## Searching crystals that contain aluminium for a target volume per atom

To find which of 16 crystals that contain aluminium reaches a volume per atom of 21.3 Å³ within 0.6 Å³, the candidates are calculated one after another with the unnamed plane-wave code at the PBE level. The mean atomic mass of every candidate is already known and is listed in the following table.

| candidate | structure | mean atomic mass (u) |
|---|---|---|
| MgZnAl3InO8 | Cm | 29.53 |
| Al4Co | P-1 | 33.37 |
| AlGaSbN | P3m1 | 58.12 |
| Al4Co3Ni | Im-3m | 42.93 |
| Ti2NbAlC2 | P3m1 | 39.94 |
| ScAl3In2N6 | Cm | 36.63 |
| ScAlCdO4 | R3m | 35.48 |
| AlInFe2Co4 | R-3m | 61.15 |
| Y2ScAl2In3N8 | Cmm2 | 45.83 |
| Al3BP4 | P-43m | 26.96 |
| AlIn3As2P2 | Amm2 | 72.90 |
| GaAl3As4 | P-43m | 56.29 |
| AlB3Sb4 | P-43m | 68.31 |
| AlGaIn3P3N2 | Cm | 56.21 |
| ZnAl2S4 | spinel | 35.37 |
| Al3SbAs2 | I-4m2 | 58.76 |

For crystals that contain aluminium, earlier results show that the mean atomic mass and the volume per atom mostly rise together, with a higher mean atomic mass usually coinciding with a larger volume per atom, and the search made use of this.

1. Calculated first, Al4Co3Ni has a volume per atom of 11.8 Å³.
2. Since the target is undershot, the next candidate is AlB3Sb4, whose mean atomic mass is higher at 68.31 u, and it returns 21.2 Å³.

This crystal is therefore the one that was sought, and the search ended there.